**Adjusting biaxial strain in its plane to set the electron affinity of PbO (single layer)**

The question was at which biaxial strain in its plane the electron affinity of PbO (single layer) reached 1.99 eV, within 0.01 eV. It was answered with PBE calculations in GPAW. Runs were available for -2, -1, 0, +1 and +2 %, and only for these.

A first run was made at 0 %. It gave 2.03 eV. Since the result was too high and a single run gave no direction, a second run followed at +1 %. The result was 2.10 eV. Taking a straight line through the previous two runs, the target lay at about −0.6 %. −1 % was the nearest setting available and gave 2.00 eV. Since this met the target within the tolerance, the search was complete after three runs.